The 12 candidates are crystals of space group I4/mmm that contain ruthenium, and the aim is an elastic constant C12 of 107.11 GPa within 5.00 GPa. Calculations use r2SCAN in the unnamed plane-wave code, one candidate per run.

The candidates and their formation energy, taken from earlier calculations:

```
candidate	formation energy (eV/atom)
Ti3Ru2	-0.70
Nb2CuRu	-0.08
PtRhRu2	0.05
Al4Co2CuRu	-0.53
Ru2Ge3	0.00
ThRu2Ge2	-0.75
Zr3RuN4	-1.35
Al4Co2AgRu	-0.44
Al4Co2RhRu	-0.76
Ru8W	0.10
CuRuW2	0.26
Ta2CuRu	-0.09
```

Previous results for crystals of space group I4/mmm that contain ruthenium indicate that a higher formation energy mostly comes with a higher elastic constant C12. Candidates were chosen with this in mind. The first candidate is Ta2CuRu, with an elastic constant C12 of 230.76 GPa. Since the last value exceeds the target, a candidate with a lower formation energy is chosen. Al4Co2RhRu (-0.76 eV/atom) gives 104.73 GPa. This crystal meets the target. The search was completed in two runs.